The aim of this search is to find the strain along [001] under uniaxial stress at which the uniaxial stress of AlWMo2 (Ama2) reaches 7.554 GPa, within 0.800 GPa. Each run is a PBEsol calculation in VASP 6.6.1. The set of settings for which runs can be carried out is fixed to -2.4, -1.2, +1.2 and +2.4 %.

The first run, at +1.2 %, gives 3.706 GPa. A result that is too low can be corrected with a known relation, namely that more stretching needs more tensile stress. Following it, the search continues at +2.4 %, which gives 7.161 GPa. That is close enough to the target of 7.554 GPa, and the search stops after two runs.